Setting the pressure to reach a target band gap in CdPbO2 (P4mm)

At which pressure does the band gap of CdPbO2 (P4mm) come to 1.24 eV, within 0.03 eV? We answered this with WC calculations in Elk 10.4.9. Structural relaxation had been done with rev-vdW-DF2 before these calculations. Only 0, 1.5, 3, 4.5 and 6 GPa are available as settings for the runs.

At 6 GPa, the result is 0.94 eV. The first run, at one end of the range of settings, gave a value below the target. All remaining settings lay on one side of it. We therefore ran 4.5 GPa next, which gave 1.08 eV.

The linear estimate is 2.8 GPa. The nearest setting we can use is 3 GPa. It gives 1.25 eV. The search stops here, since the result matches 1.24 eV within the tolerance.